This entry records a search for the biaxial strain in the (0001) plane that brings the mean nearest-neighbour distance of Zr3NbC4 (R-3m) to 2.305 Å, with a tolerance of 0.002 Å. Each run uses PBEsol in VASP. Runs can be carried out at -2, -1, 0, +1 and +2 %, and nowhere in between.

The first run, at 0 %, gives 2.293 Å. At this stage the result is too low. It is known that stretching a crystal usually moves its atoms apart, so the search moved to +1 %, which gave 2.305 Å. As this is within the tolerance around the target, the search ends.